The question is which of 9 crystals of space group I-4m2 that contain phosphorus has a maximum zone-centre phonon frequency without LO shift of 425 cm⁻¹ within 20 cm⁻¹. To answer it, we calculate the maximum zone-centre phonon frequency without LO shift with PBEsol in VASP, taking the candidates one by one.

The following table summarises the bulk modulus for all candidates, as obtained in earlier calculations.

```
candidate   bulk modulus (GPa)
In2BAsP2                  79.8
Al4GaAs3P2                77.3
AlB2PN2                  217.3
AlIn2AsP2                 69.0
AlB2Sb2P                  89.0
GaB2PN2                  214.4
InB2PN2                  188.7
Al2GaSbP2                 72.2
AlGa2PN2                 142.9
```

Among crystals of space group I-4m2 that contain phosphorus, a higher bulk modulus has mostly gone together with a higher maximum zone-centre phonon frequency without LO shift in earlier results. We use this trend to decide which candidate to try next.

We start with AlGa2PN2, whose maximum zone-centre phonon frequency without LO shift comes out as 622 cm⁻¹. This is too high, so a crystal with a lower bulk modulus is chosen next: AlB2Sb2P, with a bulk modulus of 89.0 GPa. It gives 597 cm⁻¹. Since the result is too high, AlIn2AsP2 comes next. Its bulk modulus of 69.0 GPa is lower. The calculation gives 395 cm⁻¹. A linear estimate from the last two results places the target near a bulk modulus of 72.0 GPa. Among those left, Al2GaSbP2 comes closest with 72.2 GPa, and the calculation gives 412 cm⁻¹. With this result inside the tolerance, we have found the crystal we were looking for.